We look for the share of Sb replaced by Bi that gives InSb (zinc blende) a lattice parameter a of 6.6087 Å, within 0.0100 Å, using LDA calculations in VASP 6.6.1. Keep in mind that calculations are possible at 0, 25, 50, 75 and 100 % only.

The first run, at 25 %, gives 6.5102 Å. Next, to find out which way to move from a value that is too low, we run at 75 %: 6.6121 Å. That is close enough to 6.6087 Å to lie within the tolerance, so the search stops after two runs.